Which biaxial strain in the (001) plane gives Si2GeC (Cm) a density of 3.888 g/cm³, to within 0.009 g/cm³? Calculations with r2SCAN in VASP 6.6.1 are used to find out. Consider only -1.5, -0.75, 0, +0.75 and +1.5 %, since runs at any other setting are not possible here.

The first run, at 0 %, gives 3.861 g/cm³. With the value too low, the next setting is chosen on the side indicated by the fact that stretching a crystal usually lowers its density. This is -1.5 %, and the result is 3.946 g/cm³.

Drawing a straight line through the last two results puts the target near -0.48 %. The closest setting available is -0.75 %. It gives 3.904 g/cm³. The settings -0.75 % and 0 % are neighbours, and the target 3.888 g/cm³ lies between their results, but neither result is within the tolerance. The closer of the two is -0.75 %, with 3.904 g/cm³. Linear interpolation between the two results reaches the target at about -0.47 %.